A search over biaxial strain in the (0001) plane for a chosen mean nearest-neighbour distance of Cd2HgTe2Se (P3m1)

Calculations with PET-MAD-S 1.6 in UPET 0.3.1 were used to determine at which biaxial strain in the (0001) plane the mean nearest-neighbour distance of Cd2HgTe2Se (P3m1) came to 2.7566 Å, within 0.0010 Å. Runs could be performed only at -0.75, 0, +0.75 and +1.5 %.

The search began at 0 %, which gave 2.7493 Å.

Because stretching a crystal usually moves its atoms apart, and the value obtained so far was too low, the appropriate next setting was +0.75 %. It gave 2.7562 Å.

The run at +0.75 % gave 2.7562 Å, which met the target of 2.7566 Å after two runs in all.